The target is a volume per atom of 23.883 Å³ for CdSiAs2 (I-42d). A deviation of up to 0.300 Å³ is acceptable. We change the share of As replaced by Sb and calculate with r2SCAN in VASP. Only the following settings can be chosen for a run: 0, 25, 50, 75 and 100 %.

Let us start with 25 %. The result is 25.485 Å³. The result is above the target. We do not yet know the direction to move. We try 75 % and get 28.693 Å³. The last two runs define a straight line. That line hits the target near 0 %. We run at 0 %, the nearest setting, and obtain 23.966 Å³. This result is within the tolerance. No more runs are needed.